### The effective electron mass of crystals of space group Cm that contain oxygen and a search for a target value

Which of 11 crystals of space group Cm that contain oxygen has an effective electron mass of 0.221 mₑ, within 0.020 mₑ? Calculations in SIESTA 5.4.2 with LDA answer this, one candidate after another. All structures had already been relaxed with PBE. This is a different method from the one used for the values.

The following table lists the band gap of the candidates. Each value is taken from earlier calculations.

| candidate | band gap (eV) |
|---|---|
| ScGa2InO6 | 1.75 |
| MgZn2O3 | 1.49 |
| HfCdO3 | 1.95 |
| Al2GaInO6 | 1.81 |
| HfPbO3 | 1.53 |
| MgZn4CdO6 | 0.81 |
| AlGa3O6 | 2.26 |
| SiGeN2O | 3.38 |
| Mg2ScGa3O8 | 2.39 |
| HfZnO3 | 2.84 |
| Ga3InO6 | 1.48 |

Among crystals of space group Cm that contain oxygen, a larger band gap mostly goes with a larger effective electron mass. Earlier results show this. We use it to choose the next candidate.

The first crystal tried is HfPbO3. The result is 1.391 mₑ. The value lies above the target. So the next candidate should have a smaller band gap. We take MgZn4CdO6, whose band gap is 0.81 eV. The result is 0.157 mₑ. This result is too low. A crystal with a larger band gap is tried next. That is Ga3InO6, with a band gap of 1.48 eV. It gives 0.197 mₑ. This is below the target. A larger band gap should help. MgZn2O3 has a band gap of 1.49 eV, and its result is 0.219 mₑ. The search is complete. MgZn2O3 reaches 0.219 mₑ, within the tolerance.